## Finding a crystal with a chosen minimum direct gap among crystals of two elements

Search over 12 crystals of two elements for a minimum direct gap of 6.2 eV, within 0.3 eV. One r2SCAN0 calculation per candidate, run in VASP. Structures were relaxed beforehand with r2SCAN.

Known mean atomic mass of each candidate:

| candidate | structure | mean atomic mass (u) |
|---|---|---|
| SiO2 | Pccn | 20.0 |
| HgS | zinc blende | 116.3 |
| MnF2 | P4_2/mnm | 31.0 |
| HfO2 | Pca2_1 | 70.2 |
| Si3Sn | Fmm2 | 50.7 |
| MgSe | NiAs type | 51.6 |
| Al2Ru | Fddd | 51.7 |
| GeTe | R3m | 100.1 |
| AlN | WC type | 20.5 |
| Ta2O5 | Pbam | 63.1 |
| BeO | P4_2/mnm | 12.5 |
| Si5Sn3 | Pmm2 | 62.1 |

The choice of candidates follows a trend seen earlier for crystals of two elements. Those with a higher mean atomic mass mostly have a smaller minimum direct gap.

MgSe is calculated first and gives 4.6 eV. Too low. MnF2, whose mean atomic mass is 31.0 u, is lower in mean atomic mass and gives 6.2 eV. This crystal meets the target within the tolerance. The search stops here.